Our task is to find the biaxial strain in the (001) plane at which GeC (zinc blende) has a density of 5.526 g/cm³, within 0.010 g/cm³. Calculations with GFN1-xTB, run in tblite, will answer it. Only the settings 0, +1, +2 and +3 % are open to calculation, and no values in between can be tried.

We begin at 0 % and obtain 5.658 g/cm³. So far the value is too high. Physics gives a clear hint here: stretching a crystal usually lowers its density. Following that hint, we move to +1 % and obtain 5.591 g/cm³.

A linear estimate from the last two runs puts the target near +2.0 %. The nearest setting we can use is +2 %, and it gives 5.526 g/cm³. This meets the tolerance, and no further runs are needed.